Which of 10 crystals that contain palladium has a mean nearest-neighbour distance of 2.8100 Å, within 0.0200 Å? To answer this, the mean nearest-neighbour distance was calculated for one candidate at a time with MACE-MPA-0 in MACE. The table that follows gives the mean atomic mass of each candidate, known in advance.

```
candidate    structure  mean atomic mass (u)
Co2Pd             C2/c                    75
Co3Pd       Cu3Au type                    71
Pd3Pt3Sb2        I-4m2                   144
Co3PdSi3Ge          R3                    55
Sr2PdO3           Immm                    55
MnFe4Pd5          P2/m                    81
La4CoPdO8         C2/m                    61
Sc2Al3Pd3        P-4m2                    61
FeCoPdPt          Pmmm                   104
PdPb4             Ccce                   187
```

For crystals that contain palladium, earlier results indicate that the mean nearest-neighbour distance is mostly larger where the mean atomic mass is higher. This relation was used to choose candidates.

1. The search opens with Sr2PdO3, whose mean nearest-neighbour distance comes out at 2.1970 Å.
2. Since the value falls short, a candidate with a higher mean atomic mass comes next. That is Pd3Pt3Sb2 (144 u), which gives 2.8153 Å.

This crystal is therefore the one sought, and the search ends here.